Using LAMMPS with Stillinger-Weber, we search for the biaxial strain in the (0001) plane at which the density of Zn4CdS5 (R3m) equals 4.178 g/cm³ within 0.010 g/cm³. Calculations are possible at -2.4, -1.2, 0, +1.2 and +2.4 %, but not at any setting in between.

At −1.2 %, the first calculation gives 4.336 g/cm³. Our value is too high. It is known that stretching a crystal usually lowers its density, so the search continues with 0 %. This gives 4.280 g/cm³. A linear estimate from the last two runs puts the target at about +2.2 %. The nearest setting we can use is +2.4 %, giving 4.173 g/cm³. That is within the tolerance, so +2.4 % is the answer, with a value of 4.173 g/cm³.